Target minimum optical phonon frequency for CaZn2As2 (P-3m1): search over pressure

At which pressure does the minimum optical phonon frequency of CaZn2As2 (P-3m1) come to 65 cm⁻¹, within 1 cm⁻¹? Calculations with PBEsol in VASP are used to answer this. Calculations are available only at the following settings: 0, 2, 4 and 6 GPa.

A first calculation at 6 GPa gives 76 cm⁻¹.

The first run used the extreme setting at one end of the available range, and its value was already too high. Only settings on one side of it could therefore bring the value down, and the next run used 4 GPa, which gave 71 cm⁻¹.

From a straight line through the two latest runs, the target lies at about 1.6 GPa. The nearest setting available is 2 GPa. It gives 65 cm⁻¹.

This meets the target within the tolerance. In total, three runs were needed.

Table of all runs, listed in the order in which they were carried out:

```
pressure (GPa)	min. optical phonon at Γ (cm⁻¹)
6	76
4	71
2	65
```